**Choice of the strain along [001] under uniaxial stress for a wanted volume per atom in ScRu (CsCl type)**

For ScRu (CsCl type), a volume per atom of 16.424 Å³ is wanted, within 0.020 Å³. The strain along [001] under uniaxial stress that gives it is found from MACE-MPA-0 calculations in MACE. No settings other than -3.6, -2.4, -1.2 and 0 % can be used for the runs.

The starting point is 0 %. There, 16.644 Å³ is found. -1.2 % is chosen next. The reason is that the current value is too high and stretching a crystal usually gives it more volume. The run at -1.2 % gives 16.537 Å³. A straight line through the last two results points to about -2.5 %. The closest available setting, -2.4 %, gives 16.431 Å³. The target of 16.424 Å³ is therefore reached within the tolerance. The search stops here.

The table below lists each run from the text above. The order is that in which the runs were made.

| strain (%) | volume per atom (Å³) |
|---|---|
| 0 | 16.644 |
| -1.2 | 16.537 |
| -2.4 | 16.431 |